At which pressure does the band gap of Ti2GePbO6 (P4/mmm) come to 1.769 eV, within 0.007 eV? This was determined from PBEsol calculations in VASP. Runs can only be performed at the following settings: 0, 5, 10 and 20 GPa.

Starting at 10 GPa, the result is 1.710 eV.

Because the value lies below the target and the direction is unknown after one run, a run at 5 GPa followed. It gives 1.742 eV.

The linear estimate based on the last two points is about 0.8 GPa. Since 0 GPa is the nearest setting that can be used, it was run next and yields 1.772 eV.

With this, the tolerance is satisfied and the search was stopped.

The runs are summarized in the following table, in chronological order.

```json
[
  {"pressure (GPa)": 10, "band gap (eV)": 1.710},
  {"pressure (GPa)": 5, "band gap (eV)": 1.742},
  {"pressure (GPa)": 0, "band gap (eV)": 1.772}
]
```